Which of 15 crystals of space group Pnma had a formation energy of −2.5556 eV/atom, within 0.1000 eV/atom? The formation energy was calculated for one candidate at a time with PBEsol in Quantum ESPRESSO 7.5.

The mean atomic mass was already known for every candidate, as the table below lists.

| candidate | mean atomic mass (u) |
|---|---|
| LaInO3 | 60.35 |
| WP | 107.41 |
| Cs2Te | 131.14 |
| AgAsS | 71.62 |
| SrZnO2 | 46.25 |
| SiO2 | 20.03 |
| WSbO5 | 55.09 |
| ScGaO3 | 32.54 |
| CaF2 | 26.02 |
| NiB | 34.75 |
| Ta2As3 | 117.33 |
| LaScO3 | 46.37 |
| CsPbCl3 | 89.29 |
| LiFeNO4 | 20.11 |
| PtGe | 133.86 |

This rule held for crystals of space group Pnma in earlier results: those with a higher mean atomic mass mostly had a higher formation energy. It shaped the order of the search. The search began with CsPbCl3, which gave −1.5690 eV/atom. Since the value was above the target, LaInO3 was tried next, with a lower mean atomic mass of 60.35 u. The result was −2.5687 eV/atom. This was the crystal in question, since its value lay within the tolerance of the target.